The question is which of 11 crystals of space group Cm has a band gap of 1.197 eV. A tolerance of 0.100 eV is allowed. Each candidate is calculated one at a time with PBEsol in SIESTA 5.4.2. Before these calculations, the structures had been relaxed with r2SCAN.

The table below lists the known mean atomic mass of each candidate.

```
candidate   mean atomic mass (u)
Ga2SiGeO7                   32.0
Y2ScAlN4                    38.2
Sc2Al3InN6                  30.8
Si10GeSn                    39.3
Li4Nb4SO7                   34.0
MgZn6SnO8                   41.5
YSc4GaN6                    35.2
Al2SiGeO7                   24.2
Zr3HfSi8                    56.4
Ga2InSb2As                  95.5
In2SiGeO7                   40.2
```

Earlier results for crystals of space group Cm show a pattern. Those with a higher mean atomic mass mostly have a smaller band gap. This guides the choice.

We start with Ga2SiGeO7. The result is 2.695 eV. Too high. The next candidate needs a higher mean atomic mass. We take Zr3HfSi8, at 56.4 u. The result is 0.000 eV. The linear estimate from the last two results is a mean atomic mass of about 45.6 u. The closest remaining candidate is MgZn6SnO8, with 41.5 u. Its result is 0.311 eV. The value falls short of the target. We pick a lower mean atomic mass. Li4Nb4SO7 has 34.0 u and yields 1.345 eV. A linear estimate asks for a mean atomic mass of about 35.1 u. Of the remaining crystals, YSc4GaN6 is nearest, with 35.2 u. This gives 0.355 eV. The search ends without a match. The results so far and the search rule place the wanted crystal at a mean atomic mass between 34.0 u and 35.2 u. None of the untried candidates lies in that range. The closest result is that of Li4Nb4SO7, at 1.345 eV.